We seek, among 11 films with (100) faces that contain oxygen, one whose band gap is 2.924 eV within 0.100 eV, calculating the band gap of one candidate at a time with PBE in VASP.

Values of mean nearest-neighbour distance from earlier calculations are as follows.

```json
[
  {"candidate": "Sr2PdO3(100)", "crystal structure": "Immm", "film": "5.4 Å", "mean nearest-neighbour distance (Å)": 2.13},
  {"candidate": "GeSnO4(100)", "crystal structure": "Cmmm", "film": "16.3 Å", "mean nearest-neighbour distance (Å)": 1.94},
  {"candidate": "Sr2CuO3(100)", "crystal structure": "Immm", "film": "3.6 Å", "mean nearest-neighbour distance (Å)": 2.09},
  {"candidate": "IrSnO4(100)", "crystal structure": "Cmmm", "film": "13.3 Å", "mean nearest-neighbour distance (Å)": 2.00},
  {"candidate": "MgZnO2(100)", "crystal structure": "Pmmn", "film": "4.6 Å", "mean nearest-neighbour distance (Å)": 2.09},
  {"candidate": "Ag2PdO2(100)", "crystal structure": "Immm", "film": "10.7 Å", "mean nearest-neighbour distance (Å)": 2.14},
  {"candidate": "SiGeO4(100)", "crystal structure": "P-42_1m", "film": "6.5 Å", "mean nearest-neighbour distance (Å)": 1.78},
  {"candidate": "AlGaO3(100)", "crystal structure": "C2/m", "film": "17.7 Å", "mean nearest-neighbour distance (Å)": 1.86},
  {"candidate": "Mg3ZnO4(100)", "crystal structure": "I4/mmm", "film": "6.4 Å", "mean nearest-neighbour distance (Å)": 2.11},
  {"candidate": "RbAlO2(100)", "crystal structure": "Pna2_1", "film": "8.5 Å", "mean nearest-neighbour distance (Å)": 2.00},
  {"candidate": "TaNbO5(100)", "crystal structure": "Pmn2_1", "film": "3.9 Å", "mean nearest-neighbour distance (Å)": 1.86}
]
```

Earlier results for films with (100) faces that contain oxygen show that those with a larger mean nearest-neighbour distance mostly have a smaller band gap. This guides the choice among the candidates.

Starting with RbAlO2(100), the band gap comes out as 2.290 eV. The result falls short of the target. Next: GeSnO4(100), whose mean nearest-neighbour distance is smaller (1.94 Å). Result: 0.557 eV. Against the rule of thumb, GeSnO4(100) moved the result away from the target. Mean nearest-neighbour distance alone does not decide, and the search goes on. Since the last result is too low, the next candidate has a smaller mean nearest-neighbour distance: SiGeO4(100), at 1.78 Å, giving 2.851 eV. SiGeO4(100) meets the target with 2.851 eV, after three runs.